One by one, 9 crystals that contain bismuth can be calculated with PBE in FLEUR. The question is which of them has a Fermi velocity of 8.84 ×10⁵ m/s, within 0.10 ×10⁵ m/s. The structures themselves come from an earlier relaxation with r2SCAN. The following table lists the known mean atomic mass of each candidate.

| candidate | structure | mean atomic mass (u) |
|---|---|---|
| Zn3Bi | I4/mmm | 101 |
| Zn2BiBr | R-3m | 105 |
| GaInBi2 | P4/mmm | 151 |
| AuHg2Bi | F-43m | 202 |
| AlInBi2 | Amm2 | 140 |
| InAuPdBi | F-43m | 157 |
| AuBiTeSe | R3m | 153 |
| InAgBi | Imm2 | 144 |
| InAuBi | half-Heusler | 174 |

Within crystals that contain bismuth, earlier results link a higher mean atomic mass to a lower Fermi velocity in most cases. That link steers the choice.

The first candidate is Zn3Bi, with a Fermi velocity of 12.87 ×10⁵ m/s. That is too high, so the next candidate should have a higher mean atomic mass: InAuPdBi, at 157 u. It gives 5.09 ×10⁵ m/s. The last two results, taken along a straight line, suggest a mean atomic mass of about 130 u. Among the remaining candidates, AlInBi2 with 140 u lies closest. Its result is 8.83 ×10⁵ m/s. AlInBi2 gives 8.83 ×10⁵ m/s, close enough to 8.84 ×10⁵ m/s, and the search is complete after three runs.